Screening of crystals of space group Pna2_1 for a target band gap

Calculations with PBE in CP2K are used to find, among 12 crystals of space group Pna2_1, a crystal whose band gap equals 1.403 eV to within 0.100 eV. Only one candidate is calculated at a time.

Known values of the mean atomic mass are collected for every candidate in the table below.

```
candidate	mean atomic mass (u)
NaGaO2	31.18
TiWC	81.24
RbAlO2	36.11
VWC	82.26
CdSb2	118.64
MgSiAs2	50.56
SnO2	50.24
WMoC	97.27
LiP5	26.97
CdP2	58.12
LiGaO2	27.17
CdAs2	87.42
```

In earlier results for crystals of space group Pna2_1, the mean atomic mass and the band gap mostly change in opposite directions. This relation, limited to crystals of space group Pna2_1, served as a guide in the search.

The first candidate is TiWC, for which a band gap of 0.000 eV is obtained.

A crystal with a lower mean atomic mass is required because the result lies below the target. SnO2, with a mean atomic mass of 50.24 u, is calculated next and gives 2.119 eV.

A straight line through the last two results places the target at a mean atomic mass of about 60.71 u. Of the remaining candidates, CdP2 (58.12 u) comes closest and gives 1.411 eV.

This crystal is thus the one sought, and no further candidates were calculated. In total, three runs were made.